At which biaxial strain in the (001) plane does the density of Ni3PtSi3Ge (Pm) reach 8.40 g/cm³, within 0.02 g/cm³? Calculations with MACE-MPA-0 in MACE answer this. Only the settings -2.4, -1.2, 0, +1.2 and +2.4 % are available for a run, and the search stays within them.

A first run at -1.2 % returns 8.32 g/cm³.

The current result is too low. Since stretching a crystal usually lowers its density, the next run moves to -2.4 %, which gives 8.41 g/cm³. This lies within the tolerance, so the search stops after two runs.